This memo describes a search for the share of Ba replaced by Sr at which Ba2HgBi2 (Ibam) has a lattice parameter a of 7.295 Å, within 0.010 Å. Each run is a calculation with PBE+D3 in CP2K 2026.2. Calculations can be run only at the following settings: 0, 25, 50, 75 and 100 %.

We start at 25 %, which gives 7.425 Å.
This is too high, and one run alone does not show which way to go, so a second run is made at 75 %. It gives 7.297 Å.
At 75 %, the result is 7.297 Å, which meets the target. The search took two runs.